Target: a minimum direct gap of 2.11 eV, within 0.10 eV, among 14 crystals that contain zirconium. Each candidate is calculated in turn with r2SCAN in VASP.

From earlier calculations, the formation energy of each candidate is:

| candidate | structure | formation energy (eV/atom) |
|---|---|---|
| ZrTi2Pb3O9 | Pmm2 | -2.63 |
| ZrHfGe2O6 | P4/mmm | -2.26 |
| BaSrZrSnO6 | F-43m | -3.08 |
| Zr3Si5C8 | P-4 | -0.15 |
| ZrSnPb2O6 | Pm | -2.19 |
| Zr2As3PS12 | Pm | -0.64 |
| ZrPtGe | half-Heusler | -1.13 |
| SrCaZr2O6 | Cmmm | -3.59 |
| Zr7N4O8 | P-1 | -3.08 |
| La4ZrSi2O12 | R-3 | -3.52 |
| ZrGeO3 | P4mm | -2.43 |
| ZrSiO4 | P321 | -3.18 |
| Zr3TiO8 | I4/mmm | -3.55 |
| ZrHfTi2O8 | Amm2 | -3.49 |

For crystals that contain zirconium, earlier results link a higher formation energy to a smaller minimum direct gap in most cases. The choice of candidates follows that trend.

Starting with Zr7N4O8 gives a minimum direct gap of 3.31 eV. That is too high, so a crystal with a higher formation energy is next: ZrSnPb2O6, with a formation energy of -2.19 eV/atom. It gives 3.14 eV. The value is above target. A higher formation energy should help, so Zr2As3PS12 (formation energy -0.64 eV/atom) was run next and gives 1.63 eV. Drawing a straight line through the last two points places the target near a formation energy of -1.13 eV/atom. ZrPtGe (-1.13 eV/atom) is nearest among those left and gives 2.16 eV. Target of 2.11 eV met. This crystal is the one the search was after.